This report covers a search for the thickness of a film with (010) faces that gives TiNi (P2_1/m) a density of states near the Fermi level of 0.94 states/eV per atom within 0.02 states/eV per atom, based on PBEsol calculations in CP2K 2026.2. The search is confined to 6, 8, 9.9 and 11.9 Å, since runs are possible at these settings only.

Run 1 at 9.9 Å: 0.99 states/eV per atom. Too high. With one point the trend is unknown, so 8 Å is tried next, giving 1.07 states/eV per atom. Moving the other way, to 11.9 Å, gives 0.95 states/eV per atom. This is within tolerance of the target, and the search ends.